# Which of the crystals that contain tin has the required formation energy

Which of 9 crystals that contain tin has a formation energy of −0.4038 eV/atom, within 0.0700 eV/atom? We calculated the formation energy for one candidate at a time with LDA in VASP. The table gives the mean nearest-neighbour distance of each candidate, taken from earlier calculations.

\begin{tabular}{lrr}
\hline
candidate & structure & mean nearest-neighbour distance (Å) \\
\hline
GeSnTe2S2 & Pm & 2.657 \\
CdSnO3 & R-3 & 2.077 \\
SnSiO4 & Pc & 1.732 \\
Pd2GeSn & Pmn2\_1 & 2.546 \\
Cu2ZnSnSe4 & I-4 & 2.397 \\
CuPtSn2 & P-3m1 & 2.636 \\
Si4GeSn5 & Imm2 & 2.523 \\
Si4Ge3Sn & Pmm2 & 2.410 \\
TiSnS4 & I-4 & 2.274 \\
\hline
\end{tabular}

Earlier results for crystals that contain tin suggest that the formation energy is mostly higher where the mean nearest-neighbour distance is larger, and the search uses this as a guide.

For GeSnTe2S2, the first candidate, the formation energy is −0.1686 eV/atom.

That is too high, so next is a crystal with a smaller mean nearest-neighbour distance: Pd2GeSn, at 2.546 Å. It gives −0.5384 eV/atom.

Linearly, the target should lie at a mean nearest-neighbour distance of about 2.586 Å. The nearest remaining crystal is CuPtSn2 (2.636 Å), which gives −0.3555 eV/atom.

That identifies the crystal sought, and no further candidates are needed.